A crystal with a minimum direct gap of 1.32 eV, to within 0.10 eV, is to be found among 12 crystals of space group I-4. Each candidate is calculated in turn with AM05 in Quantum ESPRESSO. The geometries were taken from an earlier relaxation with r2SCAN. The following table gives the known mean atomic mass of each candidate.

```
candidate,mean atomic mass (u)
LiCdAgSiS4,47.94
Hf2NbAlO8,50.41
Si9C,26.48
Sc2CdS4,47.22
In2HgTe4,134.38
ZrHfGe2O8,45.25
CuAuRe2O8,63.41
NaAuRe2O8,60.03
HfGe2SnO8,47.54
CdAgAuSiS4,71.70
HfTiGe2O8,41.63
Hf2NbGaO8,53.97
```

A trend known from earlier results for crystals of space group I-4 was used: a higher mean atomic mass mostly goes with a smaller minimum direct gap.

The search begins with ZrHfGe2O8, which gives 4.18 eV.

Since the value is too high, a candidate with a higher mean atomic mass is chosen. In2HgTe4 (134.38 u) gives 0.57 eV.

The last value lies below the target. Moving to a lower mean atomic mass, CdAgAuSiS4 (71.70 u) is calculated, and 0.62 eV is obtained.

With the result too low, Hf2NbGaO8 is taken next, as its mean atomic mass of 53.97 u is lower. It gives 3.32 eV.

A straight line through the last two results puts the target at a mean atomic mass of about 67.10 u. Of the remaining candidates, CuAuRe2O8 comes closest with 63.41 u, and it gives 0.65 eV.

A straight line through the last two results puts the target at a mean atomic mass of about 61.04 u. Of the remaining candidates, NaAuRe2O8 comes closest (60.03 u), and it gives 1.28 eV.

The target of 1.32 eV is matched within the tolerance by this crystal, and the search was closed after six runs.